# Density of ZrC (rock salt) as a function of share of Zr replaced by Ti

Calculations with PET-OMAD-S in UPET 0.3.1 were used to determine the share of Zr replaced by Ti at which the density of ZrC (rock salt) reaches 6.8 g/cm³, within 0.1 g/cm³. No settings other than 0, 25, 50, 75 and 100 % were considered in the calculations.

A first run is made at 25 %. It gives 6.3 g/cm³.

As the value is too low and a single run gives no direction, a further run at 75 % is required. It gives 5.5 g/cm³.

Since the last step was in the wrong direction, the next run is made at 0 %, on the opposite side. It yields 6.7 g/cm³.

This value lies within the tolerance, so the search was concluded after three runs.